This section reports on a search for the share of Ge replaced by Si at which GeS2 (P4_2/nmc) attains a density of 2.992 g/cm³, with a tolerance of 0.050 g/cm³. All runs use MACE-MPA-0+D3(BJ) in MACE. It should be noted that results can be obtained only at 0, 25, 50, 75 and 100 %.

The initial run was made at 25 % and produced 3.207 g/cm³. The result lies above the target. Since one run alone does not indicate the direction of change, a further calculation was performed at 0 %. It gave 3.443 g/cm³. On a straight-line estimate through the last two results, the target lies at about 48 %. The next run was therefore made at 50 %, the nearest possible setting, and gave 2.981 g/cm³. The target of 2.992 g/cm³ is thus reached at 50 %, where the value is 2.981 g/cm³.